## A target shear modulus among crystals that contain molybdenum

Among 11 crystals that contain molybdenum, we look for one with a shear modulus of 52 GPa within 1 GPa, calculating the shear modulus with PET-OMAD-S+D3(BJ) in UPET for one candidate at a time.

Earlier calculations give the mean nearest-neighbour distance of each candidate, as the following table lists.

```
candidate     structure  mean nearest-neighbour distance (Å)
Mo4Te5S3             Pm                               2.5108
W3MoSe2S6            Cm                               2.4054
WMo3S8             Imm2                               2.3803
MoTeSe               Pm                               2.5669
W2Mo2Te5SeS2         Pm                               2.5478
WMoTeSe2S            Pm                               2.4979
W2Mo2TeSe6S        P3m1                               2.5039
WMoTe3S          Pmn2_1                               2.5981
W2MoTeS5             Cm                               2.4155
MoTeSe             Pmma                               2.5641
WMoSe2S2             Pm                               2.4216
```

Earlier results for crystals that contain molybdenum show that those with a larger mean nearest-neighbour distance mostly have a lower shear modulus. This guides the choice of candidates. For the first candidate, MoTeSe (Pmma), the calculation yields 42 GPa. This is too low, so we turn to a crystal with a smaller mean nearest-neighbour distance: W3MoSe2S6, with 2.4054 Å, which gives 53 GPa. This crystal meets the target of 52 GPa, and the search stops.